This search covers 11 crystals that contain silicon. The goal is a band gap of 6.4 eV within 0.2 eV, and candidates are calculated one after another using HSE06 in VASP 6.6.1. Keep in mind that the geometries come from an earlier relaxation with PBEsol. The candidates and their known mean atomic mass are listed below.

| candidate | mean atomic mass (u) |
|---|---|
| SiO2 (P3_121) | 20.03 |
| TiSiO4 (Cmmm) | 23.32 |
| Si2Ge3SnN8 (Pm) | 36.06 |
| LiInSi (half-Heusler) | 49.95 |
| Ti2SiO6 (C222) | 24.42 |
| CdCu2SiSe4 (Pmn2_1) | 72.93 |
| Li8SiGeO8 (Amm2) | 15.79 |
| ScInSi2O7 (C2/c) | 29.81 |
| SiC (wurtzite) | 20.05 |
| SiSn6O8 (P6_3mc) | 57.89 |
| Y2HfSiO7 (Cm) | 45.13 |

We rely on a trend seen earlier for crystals that contain silicon: where the mean atomic mass is higher, the band gap is mostly smaller. This helps decide which candidate comes next. First up is Si2Ge3SnN8, with a calculated band gap of 3.6 eV. Too low. We move to a crystal with a lower mean atomic mass, namely Li8SiGeO8 (15.79 u), which gives 6.5 eV. This crystal falls within the tolerance of the target, so the search ends with it.